# Finding the shear strain between [11-20] and [0001] that gives Ba2N (R-3m) the wanted mean nearest-neighbour distance

We want to find the shear strain between [11-20] and [0001] at which Ba2N (R-3m) has a mean nearest-neighbour distance of 2.753 Å, give or take 0.001 Å. To find it, we run PET-MAD-S 1.6 in UPET. We can only run the calculation at a fixed set of settings, namely 0, +2.25, +4.5 and +6.75 %.

Starting at 0 %, the result is 2.758 Å. So the opening run was at the edge of the range, and it gave too high a value. There is no room to go further out, which means every remaining candidate is on one side. We take +4.5 % next and get 2.752 Å. That meets the target of 2.753 Å within the tolerance. The search took two runs in total. If we interpolate between the runs, exactly 2.753 Å would come at about +3.75 %.